Which of 13 crystals that contain bromine has an elastic constant C33 of 112 GPa, within 3 GPa? The elastic constant C33 is calculated for one candidate at a time with PBEsol in the unnamed plane-wave code. The volume per atom of every candidate is known from earlier calculations and listed below.

```
candidate           volume per atom (Å³)
K4PBr (R-3m)                      39.539
RbPb2AsBr2 (P-6m2)                32.470
BaBr2 (P-62m)                     32.500
Mg2BrCl3 (P-6m2)                  26.511
Pb5Br8Cl2 (P4/n)                  29.359
Li6BrClO2 (P4/mmm)                11.762
Ca5Br8Cl2 (P4/n)                  26.514
PdSnBr6 (R-3)                     27.878
LaSc2S4Br (P4/mmm)                28.562
InSb2BrO4 (P4/mmm)                15.504
Rb2IBrO6 (R3m)                    17.995
Ca2AuBrO2 (R-3m)                  19.363
RbSn2AsBr2 (P-6m2)                31.119
```

Earlier calculations on crystals that contain bromine show volumes per atom and elastic constants C33 mostly moving in opposite directions: a larger volume per atom tends to come with a lower elastic constant C33. The search relies on this.

1. For LaSc2S4Br, the first candidate, the calculated elastic constant C33 is 75 GPa.
2. The value is too low. Moving to a smaller volume per atom, we take Ca2AuBrO2, whose volume per atom is 19.363 Å³, and obtain 113 GPa.

This is the crystal the search was looking for. It took two runs.